### Matching a target longitudinal speed of sound within a set of crystals of space group P3m1

Calculations with PET-OMat-S, performed in UPET for one candidate at a time, are used to find which of 11 crystals of space group P3m1 has a longitudinal speed of sound of 3.07 km/s to within 0.09 km/s.

Earlier calculations provide the mean nearest-neighbour distance for every candidate, as given in the following table.

| candidate | mean nearest-neighbour distance (Å) |
|---|---|
| CoNiCu2 | 2.48 |
| CoRhBiAs | 2.54 |
| CdCo2O3 | 2.01 |
| CoAgAu4Sn6 | 2.76 |
| Hf3Nb3CN5 | 2.23 |
| NiAgAu4Sn6 | 2.77 |
| Mg3Hg3SeS5 | 2.52 |
| HfWC | 2.19 |
| Cd2HgSe2S | 2.64 |
| Ga4In2Sb3As3 | 2.61 |
| Ag2AuSb | 2.94 |

In earlier results for crystals of space group P3m1, the crystals with a larger mean nearest-neighbour distance mostly have a lower longitudinal speed of sound. The search makes use of this. Hf3Nb3CN5 is calculated first. Its longitudinal speed of sound is 6.38 km/s. The value is above the target. A larger mean nearest-neighbour distance is therefore sought, and Ag2AuSb (2.94 Å) is calculated next, giving 2.84 km/s. The value is below the target. A smaller mean nearest-neighbour distance is therefore sought, and NiAgAu4Sn6 (2.77 Å) is calculated next, giving 3.09 km/s. It is thus the crystal that was sought, and the search ends here.